The target is a density of 4.655 g/cm³ for V2Zn3O8 (Cmce), within 0.006 g/cm³. To find the biaxial strain in the (100) plane that gives it, runs with PBE in VASP 6.6.1 were made. Calculations can only be run at 0, +0.8, +1.6 and +2.4 %.

The search begins at 0 %, which gives 4.691 g/cm³. So far the value is too high. Since stretching a crystal usually lowers its density, the next setting lies on the side that corrects this, and +1.6 % gives 4.618 g/cm³. From a linear estimate through the last two runs, the target lies at about +0.79 %. The closest setting, +0.8 %, gives 4.655 g/cm³. The target of 4.655 g/cm³ is met within the tolerance, and no further runs are needed.